# A hunt through sheets that contain oxygen for a given ionisation energy

Among 10 sheets that contain oxygen, we seek one whose ionisation energy is 2.222 eV, within 0.200 eV. Calculations with PBEsol in VASP check the candidates one at a time. Past calculations have worked out the band gap for each of these crystals. The table below collects them.

| candidate | band gap (eV) |
|---|---|
| P2O3 | 3.93 |
| NiH2O2 | 0.79 |
| Pb3SO6 | 2.68 |
| SnPHO3 | 4.04 |
| HfSnO4 | 2.80 |
| Pb4SO3 | 1.48 |
| TiO2 | 2.74 |
| CdBiClO2 | 3.20 |
| MgMnH4O4 | 0.15 |
| GeSiO3 | 4.34 |

Among sheets that contain oxygen, a larger band gap mostly goes with a higher ionisation energy, according to earlier results. The search uses this to pick the next candidate.

We start with CdBiClO2. The result is 6.845 eV. Too high. NiH2O2 has a smaller band gap, namely 0.79 eV, so it comes next. It gives 2.159 eV. So the search has found its crystal. It took two runs.